SiO2 (rutile): finding the biaxial strain in the (001) plane that gives the wanted density

Here we look for a biaxial strain in the (001) plane that brings the density of SiO2 (rutile) to 4.049 g/cm³. The tolerance is 0.020 g/cm³. The runs use PBE+D3(BJ) in CP2K 2026.2. Only a fixed set of settings can be run: -2.4, -1.2, 0, +1.2 and +2.4 %.

First run: at +1.2 %, we get 4.127 g/cm³. The last value was too high. Since stretching a crystal usually lowers its density, the right move is toward +2.4 %. The result there is 4.052 g/cm³. That is within the tolerance, so the search stops here.